**Worked exercise: screening crystals of space group P-3m1 that contain selenium for a given volume per atom**

The exercise asked which of 12 crystals of space group P-3m1 that contain selenium had a volume per atom of 18.9 Å³, within 0.4 Å³. The volume per atom was calculated with PBEsol in VASP, one candidate at a time.

The mean atomic mass of each candidate was already known and was listed in the table below.

\begin{tabular}{lr}
\hline
candidate & mean atomic mass (u) \\
\hline
Ca3SeS2 & 43.89 \\
Cd3Te2Se & 111.90 \\
SnPb2Te2Se & 144.55 \\
FeNiSe2 & 68.12 \\
SnPb2Se3 & 128.34 \\
GeSn2Se3 & 91.16 \\
Ce2ZrSe6 & 93.92 \\
Cd5HgSe6 & 103.04 \\
ZnCd5Se6 & 91.77 \\
NaCu4Se4 & 65.90 \\
Pr2SeO2 & 78.56 \\
MgZn2Se3 & 65.33 \\
\hline
\end{tabular}

Among crystals of space group P-3m1 that contain selenium, earlier results showed that the volume per atom was mostly larger where the mean atomic mass was higher. The search followed this trend.

The first candidate was Ce2ZrSe6, whose volume per atom came out as 24.8 Å³.

Since the last result was too high, a candidate with a lower mean atomic mass was taken. For MgZn2Se3 (65.33 u), 19.0 Å³ was obtained.

The result was within the tolerance of the target, which identified this crystal as the one sought.